A crystal of specified work function from sheets that contain zirconium

Which of 11 sheets that contain zirconium has a work function of 4.611 eV, within 0.020 eV? The work function is calculated with rev-vdW-DF2 in VASP, one candidate at a time. The table lists the mean nearest-neighbour distance of each candidate, as obtained in earlier calculations.

| candidate | form | mean nearest-neighbour distance (Å) |
|---|---|---|
| ZrSnSe4 | single layer | 2.709 |
| Zr2TiWSe8 | 2 layers | 2.587 |
| ZrHfTe2Se2 | 2 layers | 2.745 |
| ZrSiTe | single layer | 2.783 |
| ZrMoTe2Se2 | 2 layers | 2.668 |
| Zr4Te5Se3 | single layer | 2.775 |
| ZrTiTe4 | single layer | 2.811 |
| Zr2HfTiSe8 | 2 layers | 2.633 |
| Zr2TiSe6 | 2 layers | 2.622 |
| ZrTe5 | 2 layers | 2.909 |
| ZrHfTe2S2 | single layer | 2.656 |

The choice is guided by earlier results for sheets that contain zirconium: where the mean nearest-neighbour distance is larger, the work function is mostly smaller.

Starting with ZrHfTe2Se2 gives 5.145 eV.

Too high. Next is ZrTe5, whose mean nearest-neighbour distance is larger at 2.909 Å, giving 4.622 eV.

With the result inside the tolerance of the target, this crystal is the one sought. The search took two runs.